The task is to find the pressure at which SrCaO2 (R-3m) has a volume per atom of 14.91 Å³, within 0.04 Å³. I use rigid-ion Morse in LAMMPS 22 Jul 2025 for the calculations. Keep in mind that the calculations cover just 0, 2, 4 and 6 GPa. Values in between were not computed.

At 0 GPa, the first result is 15.20 Å³. With the value too high, I look at what we know: pressure lowers the volume per atom. This points me to 4 GPa, and that run gives 14.63 Å³. A straight line through the last two runs reaches the target at about 2.0 GPa. The nearest setting available is 2 GPa, and it gives 14.90 Å³. That is close enough to 14.91 Å³, and the search ends.